Search over thickness of a film with (11-20) faces for the electron affinity of Cd2PI (P3m1)

At which thickness of a film with (11-20) faces does Cd2PI (P3m1) reach an electron affinity of 3.87 eV, within 0.03 eV? Runs with PBEsol in Quantum ESPRESSO 7.5 answer this. Runs are possible only at 4.3, 6.5, 8.7 and 10.9 Å.

The starting run, at 8.7 Å, yields 3.95 eV. Above target. One run does not show which way to go, so 4.3 Å is tried next: 3.43 eV.

The results at 4.3 Å and 8.7 Å lie on either side of the target. 6.5 Å gives 3.87 eV. The target is met within tolerance after three runs. No further runs.